Minimum direct gap of LiZnF3 (Cmcm) as a function of pressure

We look for the pressure at which LiZnF3 (Cmcm) has a minimum direct gap of 5.099 eV, within 0.030 eV. The runs use PBE in VASP. Admissible settings: 0, 4, 8 and 16 GPa. No intermediate values can be computed.

A first calculation at 4 GPa returns 4.681 eV. The value lies below the target. With only one run, the direction is unknown, so 8 GPa is tried next. It yields 4.849 eV. From the last two runs, a straight line puts the target near 14.0 GPa. Taking the closest setting, 16 GPa, gives 5.106 eV. This meets the target 5.099 eV within the tolerance. The search ends, having taken three runs.

The complete sequence of runs is given in the following table.

| pressure (GPa) | minimum direct gap (eV) |
|---|---|
| 4 | 4.681 |
| 8 | 4.849 |
| 16 | 5.106 |